Sequential rSCAN calculations in VASP are used to identify, among 10 crystals that contain tin, a crystal with a minimum direct gap of 3.236 eV within 0.100 eV.

For guidance, the already known mean atomic mass of the candidates is tabulated below.

```
candidate           mean atomic mass (u)
TiSnO4 (Pnc2)                       38.4
Si2GeSnO8 (Immm)                    31.3
Ge3Sn3N8 (R-3m)                     49.0
Nb2SnPb3O9 (Pm)                     71.3
Sn3N4 (P6_3/m)                      58.9
NaLaSn2O6 (Fm-3m)                   49.5
Ba2ZrSnO6 (P4/mmm)                  58.1
CdSnP2 (P-4m2)                      73.3
Ba2TiSnO6 (Fm-3m)                   53.7
HfSnO4 (Cmmm)                       60.2
```

For crystals that contain tin, a smaller minimum direct gap is mostly found together with a higher mean atomic mass, according to earlier results. Candidates are chosen accordingly.

The search starts with HfSnO4: 3.036 eV. The result is too low. Next is a crystal with a lower mean atomic mass: Ba2ZrSnO6, with 58.1 u. It gives 3.280 eV. The target of 3.236 eV is met by Ba2ZrSnO6, with 3.280 eV, after two runs in total.